## Matching a desired net spin moment per atom among crystals that contain iron

The task is to pick out, among 10 crystals that contain iron, one with a net spin moment per atom of 0.488 μB, within 0.070 μB. Each candidate is calculated in turn with r2SCAN+rVV10 in the unnamed code.

For every candidate, the mean nearest-neighbour distance is known from previous calculations, as the following table shows.

| candidate | mean nearest-neighbour distance (Å) |
|---|---|
| La2ScFeO6 (R-3) | 2.0909 |
| MnFe3Ni2Pt2 (Pmmm) | 2.5596 |
| Ga2Fe2Se5 (P-3m1) | 2.4459 |
| Sr3ZnFe2O6 (P4/mmm) | 2.1377 |
| Fe3Pd (Cu3Au type) | 2.6308 |
| FeBr2 (CdI2 type) | 2.6041 |
| MnFe4Co3 (Im-3m) | 2.4578 |
| In2FeF4 (I4/mmm) | 2.2458 |
| Ga2Fe2Te5 (P-3m1) | 2.6532 |
| Fe7Ru (Fm-3m) | 2.6001 |

Earlier results for crystals that contain iron offer a useful guide: among them, a larger mean nearest-neighbour distance mostly goes with a larger net spin moment per atom. That pattern shapes the choice of which candidate to try.

1. For MnFe4Co3, the first crystal tried, the result is 2.412 μB.
2. Since the value is above the target, the search moves to a crystal with a smaller mean nearest-neighbour distance, namely La2ScFeO6 (2.0909 Å), which gives 0.500 μB.

The result sits close enough to the target to settle the matter, and the search ends with this crystal after two runs.